For K2NaAsCl6 (Fm-3m), the pressure is sought that gives an effective hole mass of 2.194 mₑ to within 0.010 mₑ. Each setting is evaluated with r2SCAN in GPAW 26.7.0. Because the runs were restricted to 0, 1, 2 and 4 GPa, intermediate settings are not considered here.

Starting at 0 GPa, the calculation returns 2.276 mₑ. Because the opening run at the extreme end of the range already produced a value above the target, the search could move in one direction only. At 2 GPa the result was 2.118 mₑ. Drawing a straight line through the two most recent results puts the target near 1.0 GPa. The closest setting that can be used, 1 GPa, yields 2.190 mₑ. This lies within the tolerance, and the search ends.